**Searching among crystals of space group Amm2 for a crystal with a set mean nearest-neighbour distance**

I search 9 crystals of space group Amm2 for a mean nearest-neighbour distance of 1.94 Å, within 0.02 Å, calculating each candidate in turn with SevenNet-l3i5 in SevenNet 0.13.0. Below, each candidate is listed with its mean atomic mass, which I already have.

```
candidate	mean atomic mass (u)
ZrHf3N2	109.1
MoTeSeO9	37.2
BaTiSe3	84.4
MgNb2SnO8	38.1
Nb6PbS16	55.5
ZrSiGe2O6	36.1
ZrTiS3O	41.9
SrTi2SnO6	39.8
RbB3C5	19.8
```

Among crystals of space group Amm2, a higher mean atomic mass has mostly gone with a larger mean nearest-neighbour distance in earlier results, and this guides my choice.

My first run is for ZrTiS3O, and the result is 2.26 Å. Above the target. A crystal with a lower mean atomic mass comes next, ZrSiGe2O6 with 36.1 u, giving 1.82 Å. Drawing a straight line through the last two points, I expect the target near a mean atomic mass of 37.7 u. I take MgNb2SnO8, at 38.1 u the nearest one left, and get 1.94 Å. That matches the target of 1.94 Å within the tolerance, and I stop after three runs.